For Se5S (P1), the strain along [001] under uniaxial stress is varied until the calculated uniaxial stress equals -0.3 GPa within 0.1 GPa. All runs use r2SCAN+D3(BJ) in VASP 6.6.1. Only the following settings can be evaluated: -2, -1, +1 and +2 %.

The starting point is -2 %. The result there is -0.5 GPa. With the result too low, the next setting is chosen on the side indicated by physics: more stretching needs more tensile stress. The run at -1 % returns -0.2 GPa. This meets the tolerance, and the search is complete after two runs.